# Finding the biaxial strain in its plane that gives TaS2 (single layer) a chosen density of states near the Fermi level

For TaS2 (single layer), we search for the biaxial strain in its plane that gives a density of states near the Fermi level of 0.85 states/eV per atom within 0.01 states/eV per atom. The calculations use PBE in VASP. The available settings are 0, +1, +2 and +4 %, and no others.

Our first run uses 0 % and returns 0.76 states/eV per atom. A first result below the target at the outermost setting leaves only one direction open. The search therefore turns to +2 % and finds 0.80 states/eV per atom. A linear estimate from the last two runs places the target near +4.5 %. We run at +4 %, the closest setting available, and obtain 0.85 states/eV per atom. This is close enough to the target of 0.85 states/eV per atom, which ends the search after three runs.